Tuning the minimum direct gap of MgSiN2 (Pna2_1) through the biaxial strain in the (100) plane

We want the minimum direct gap of MgSiN2 (Pna2_1) to equal 6.170 eV, within 0.010 eV. The setting we vary is the biaxial strain in the (100) plane. Each run is an HSE06@PBE calculation in GPAW. Before these calculations, the structures were relaxed. The method used for that step was PBEsol. Only the following settings can be chosen for a run: -3, -2, -1 and 0 %.

Our starting point is −2 %. There the calculation gives 6.126 eV. The result is below the target. We do not yet know the direction to move. We try 0 % and get 5.950 eV. The direction was wrong. We switch to −3 %, on the other side. This yields 6.165 eV. This result is within the tolerance. No more runs are needed.

The table below lists every run described above, in the order in which it was made.

| strain (%) | minimum direct gap (eV) |
|---|---|
| −2 | 6.126 |
| 0 | 5.950 |
| −3 | 6.165 |